Which of 15 crystals of the Cu3Au type has an elastic constant C12 of 206 GPa, within 8 GPa? To find out, we calculate the elastic constant C12 of one candidate after another with AM05 in VASP. Earlier calculations provide the volume per atom for every candidate, as summarised below.

| candidate | volume per atom (Å³) |
|---|---|
| ScIn3 | 22.143 |
| CoPt3 | 13.921 |
| GaIr3 | 14.022 |
| NiPt3 | 13.877 |
| Au3Pd | 16.237 |
| Co3Pt | 11.649 |
| FeNi3 | 10.561 |
| MnNi3 | 10.718 |
| NiAu3 | 15.306 |
| InIr3 | 15.178 |
| Ni3Pt | 11.596 |
| Mg3Sc | 22.599 |
| ScPt3 | 15.360 |
| ScGa3 | 16.578 |
| MnPt3 | 14.411 |

The choice of candidates is guided by earlier results for crystals of the Cu3Au type, in which a larger volume per atom mostly came with a lower elastic constant C12.

The first candidate is Mg3Sc, and its elastic constant C12 comes out as 43 GPa.

To bring the value up, we go to a smaller volume per atom. The candidate MnPt3, at 14.411 Å³, gives 203 GPa.

It matches the target of 206 GPa within the tolerance, and the search stops after two runs.